Elastic constant C12 as a selection criterion for crystals of space group P3m1 that contain phosphorus

Calculations with SevenNet-l3i5 in SevenNet are carried out on 10 crystals of space group P3m1 that contain phosphorus, one at a time, to find one with an elastic constant C12 of 91.45 GPa, within 4.00 GPa. For all candidates, the formation energy has already been calculated. The values are collected below.

| candidate | formation energy (eV/atom) |
|---|---|
| AlInBiP | -0.1010 |
| AlInSbP | -0.2437 |
| AlInAsP | -0.3804 |
| TaNbMo2P4 | -0.8656 |
| In2TlP3 | -0.0760 |
| Al3AsP2 | -0.5958 |
| In3AsPN | 0.0194 |
| AlB2SbP2 | -0.0395 |
| Ga3SbAsP | -0.2628 |
| Ta2CrWP4 | -0.7052 |

Previous calculations on crystals of space group P3m1 that contain phosphorus show a tendency for the elastic constant C12 to be lower when the formation energy is higher. This tendency informs the choice of the next candidate. Starting with AlInBiP, the result obtained is 27.59 GPa. Since the result falls short of the target, the next candidate should have a lower formation energy. Al3AsP2, at -0.5958 eV/atom, is selected and yields 57.42 GPa. As the result is too low, a candidate with a lower formation energy is taken next. For TaNbMo2P4 (-0.8656 eV/atom), the calculation gives 133.75 GPa. On a linear estimate from the last two results, the target corresponds to a formation energy of about -0.7161 eV/atom. The candidate nearest to this is Ta2CrWP4, at -0.7052 eV/atom, and the calculation gives 118.25 GPa. The search ends without a match. Based on the results so far and the rule that guided the search, the wanted crystal should have a formation energy between -0.7052 eV/atom and -0.5958 eV/atom, but none of the remaining candidates falls in that interval. After four runs, the closest result was that of Ta2CrWP4, at 118.25 GPa.